## Tuning the minimum direct gap of Na2BrF (Pmmn) by biaxial strain in the (100) plane

Using GPAW and PBE, a series of runs was performed on Na2BrF (Pmmn) to locate the biaxial strain in the (100) plane at which its minimum direct gap equals 3.388 eV within 0.020 eV. The setting may take the values -2.4, -1.6, -0.8 and 0 % and no others.

The search begins at -0.8 %, where the result is 3.350 eV.

Being below the target, the first value does not by itself indicate how to proceed, so -1.6 % is tried next and gives 3.437 eV. Between the adjacent settings -1.6 % and -0.8 %, the results bracket the target of 3.388 eV, yet both lie outside the tolerance. The best available choice is therefore -0.8 %, which gives 3.350 eV. By linear interpolation, the target corresponds to about -1.15 %.